# The biaxial strain in the (001) plane at which MnIr (P4/mmm) reaches a chosen maximum atomic spin moment

The task is to find the biaxial strain in the (001) plane at which the maximum atomic spin moment of MnIr (P4/mmm) reaches 2.047 μB, within 0.009 μB. We answer it with PBEsol calculations in the unnamed code. Calculations are available only at 0, +0.5, +1 and +1.5 %, so the answer has to be chosen from among these settings.

Starting at 0 %, the result is 1.992 μB. We started at one end of the available settings, and the value there is too low. Only the settings on the opposite side can help, so the next run uses +1 % and yields 2.110 μB.

A linear estimate based on the last two runs gives about +0.47 %. The nearest possible setting, +0.5 %, yields 2.051 μB. The search is finished after three runs, since 2.051 μB at +0.5 % meets the target of 2.047 μB.

Taken together, the runs described so far are these, listed in the order in which they were performed:

```
strain (%),max. spin moment of an atom (μB)
0,1.992
1,2.110
0.5,2.051
```